The question was at which strain along [010] under uniaxial stress the density of Bi2S3 (Pnma) would be 7.096 g/cm³, with a tolerance of 0.005 g/cm³. It was answered by runs with PBE+D3(BJ) in GPAW 26.7.0. Calculations could be carried out only at -2, -1, 0, +1 and +2 %.

A first calculation at +2 % yielded 6.994 g/cm³. The value so far was too low. Since stretching a crystal usually lowers its density, the next run used +1 %, which gave 7.021 g/cm³. A linear estimate from the last two runs gave about -1.8 %, and the calculation was therefore made at -2 %, the nearest setting, yielding 7.094 g/cm³. With this value inside the tolerance, the search was complete after three runs.